The aim is to find the biaxial strain in the (001) plane at which the in-plane stress of LaMnO3 (Pnma) reaches 2.77 GPa, within 0.30 GPa, using SevenNet-l3i5 calculations in SevenNet. The available settings are -1.6, -0.8, +0.8 and +1.6 %, and runs at settings in between are not possible.

The search begins at -1.6 %, which gives -2.92 GPa.

Our value at this stage is too low, and more stretching needs more tensile stress. The next setting is therefore -0.8 %, with a result of -1.46 GPa.

Following a linear estimate from the last two results, the target lies near +1.52 %, so the next run is at +1.6 %. It gives 2.79 GPa.

Being within the tolerance, this result concludes the search.